A search over the pressure for a given change in volume per atom of Sc3Si2N3O4 (I-4m2)

Using r2SCAN in VASP, we searched for the pressure at which the change in volume per atom of Sc3Si2N3O4 (I-4m2) equalled -2.78 % within 0.10 %. Calculations were limited to the settings 2.5, 5, 7.5 and 10 GPa.

Starting at 10 GPa, we found -3.61 %. With the first run at the end of the available range and its result too low, every remaining candidate lay on one side. We took 5 GPa next and obtained -1.89 %. The linear estimate from the last two runs was about 7.6 GPa. The closest setting available was 7.5 GPa, and it gave -2.77 %. The result was close enough to -2.78 %, within the tolerance, and the search stopped here.